## Crystals of space group P31m that contain nitrogen: screening by band gap

The band gap of 10 crystals of space group P31m that contain nitrogen is calculated one candidate at a time, with PBEsol in VASP, until one comes within 0.1 eV of 1.2 eV. The candidates and their volumes per atom, taken from earlier calculations, are as follows.

| candidate | volume per atom (Å³) |
|---|---|
| Y3Al2InN6 | 14.8 |
| In6P5N | 23.4 |
| TaNbN | 13.1 |
| ScAl2Ga3N6 | 11.5 |
| ScGa3In2N6 | 13.2 |
| Al2InSi3C3N3 | 11.1 |
| In6As5N | 25.6 |
| Ga3InBi2N6 | 14.7 |
| In6Sb5N | 30.4 |
| AlGa2In3N6 | 13.2 |

In selecting candidates, use was made of the observation that crystals of space group P31m that contain nitrogen with a larger volume per atom mostly have a smaller band gap, according to earlier results. The first candidate is In6As5N, with a calculated band gap of 0.0 eV. The value falls short of the target. The next candidate therefore has a smaller volume per atom: Y3Al2InN6, at 14.8 Å³, which gives 1.2 eV. Its value lies within the tolerance, and it is thus the crystal sought.